### Selecting from crystals that contain zirconium a crystal with a required electronic permittivity

Out of 11 crystals that contain zirconium, I looked for one with an electronic permittivity of 7.11, within 0.10. Each candidate was calculated in turn using PBEsol in Quantum ESPRESSO. The following table shows the minimum direct gap of each candidate, which was obtained in earlier calculations.

```
candidate          structure  minimum direct gap (eV)
Zr2HfTiO8               C222                    3.064
Sr2ZrTiO6               I4/m                    2.736
ZrO2                P4_2/nmc                    4.123
BaZrO3      cubic perovskite                    3.360
ZrSiO4              I4_1/amd                    4.952
ZrSiGe4N8                R3m                    1.836
Ba2ZrHfO6              Fm-3m                    3.372
Sr2ZrTiO6              Fm-3m                    2.446
ZrHfO4                 P-4m2                    4.362
Zr2CN4                 P-3m1                    2.234
BaSrZrHfO6             F-43m                    3.422
```

The choice of candidates was guided by earlier results for crystals that contain zirconium, in which a larger minimum direct gap is mostly accompanied by a lower electronic permittivity. For the first candidate, ZrO2, the electronic permittivity is 5.58. The value is below the target, so the next candidate has a smaller minimum direct gap. This is Sr2ZrTiO6 (I4/m) (2.736 eV), which gives 5.36. Contrary to the rule of thumb, Sr2ZrTiO6 (I4/m) is further from the target, so other factors besides the minimum direct gap must play a part. The search continues. Since the result is too low, I moved to ZrSiGe4N8, whose minimum direct gap is smaller at 1.836 eV, and this gives 7.60. Based on a straight line through the last two results, the minimum direct gap needed is about 2.033 eV. The closest remaining candidate is Zr2CN4 (2.234 eV), giving 7.05. This is close enough to 7.11 to meet the tolerance, so this crystal is the one that was wanted.